Which of 11 point defects in crystals that contain indium has a change in volume per atom of −0.946 %, within 0.100 %? The change in volume per atom is calculated for one candidate at a time with GFN1-xTB in tblite.

Earlier calculations give the following distances to the site's neighbours for the candidates.

```
candidate    crystal structure                                                              defect  mean distance to neighbours (Å)
Ga3In2P5                  Imm2                                          As-doped, cell of 30 atoms                             2.48
AlIn4As2P3                 R3m                                                              25% Zn                             2.53
Ga2In3As3P2                R3m                                                            16.7% Si                             2.56
AlIn5P6                  P-4m2                                          Te-doped, cell of 24 atoms                             2.85
Al3InAs2P2                  Pm  S-doped, +2.4% biaxial strain in the (001) plane, cell of 32 atoms                             2.50
Al5InAs4P2                Pmm2                                           O-doped, cell of 24 atoms                             2.06
GaInAsP                   P3m1                                          Pb-doped, cell of 32 atoms                             2.69
Ga2In2AsP3                 R3m                                          Si-doped, cell of 32 atoms                             2.30
In5As4P                    R3m                                          Sb-doped, cell of 30 atoms                             2.79
In4AsP3                   Amm2                                          Sn-doped, cell of 32 atoms                             2.77
Al2GaInAsP3                 Cm                                          Zn-doped, cell of 48 atoms                             2.51
```

Candidates are selected according to a trend among point defects in crystals that contain indium: earlier results show that a larger distance to the site's neighbours mostly goes with a larger change in volume per atom. Starting with Sb-doped In5As4P, the result is 0.851 %. To lower the result, Ga2In3As3P2 with 16.7% Si, with a smaller distance to the site's neighbours of 2.56 Å, is calculated next: 0.759 %. The value is too high. As-doped Ga3In2P5 is calculated next, because its distance to the site's neighbours of 2.48 Å is smaller. The result is 0.126 %. The last two results, joined by a straight line, point to a distance to the site's neighbours near 2.34 Å. Among those left, Si-doped Ga2In2AsP3 at 2.30 Å is closest, and it gives −0.273 %. Too high, so the search turns to a smaller distance to the site's neighbours, choosing O-doped Al5InAs4P2 (2.06 Å), which gives −3.468 %. The results so far and the search rule place the sought crystal at a distance to the site's neighbours between 2.06 Å and 2.30 Å, but none of the remaining candidates falls in this range. The closest result, −0.273 %, was obtained for Si-doped Ga2In2AsP3.